Calculations with PET-OMat-S in UPET are used to search 13 crystals of space group I-4 for one whose maximum zone-centre phonon frequency without LO shift comes to 802 cm⁻¹, allowing a deviation of 30 cm⁻¹, with one candidate calculated at a time.

The table below gives the bulk modulus of the candidates, taken from earlier calculations.

| candidate | bulk modulus (GPa) |
|---|---|
| Si4Ge5Sn | 65 |
| In2HgS4 | 27 |
| AlGaIn2Sb4 | 41 |
| ZnAg2SiTe4 | 41 |
| Cu2SiSnP4 | 80 |
| Ga5As4P | 63 |
| CdCuAgSnSe4 | 49 |
| LiPbBO4 | 71 |
| Si4GePbN8 | 203 |
| MgCu2SnTe4 | 42 |
| Hf5GeN8 | 109 |
| HfZnCu2S4 | 74 |
| Li2InBS4 | 48 |

Among crystals of space group I-4, a higher bulk modulus has mostly gone together with a higher maximum zone-centre phonon frequency without LO shift in earlier results, which provides a guide for the search. The search opens with In2HgS4, for which the maximum zone-centre phonon frequency without LO shift comes to 302 cm⁻¹. The result lies below the target, so the next candidate should have a higher bulk modulus. This is Hf5GeN8, whose bulk modulus is 109 GPa, and it yields 792 cm⁻¹. The search therefore ends with this crystal, which matches the target of 802 cm⁻¹ after two runs.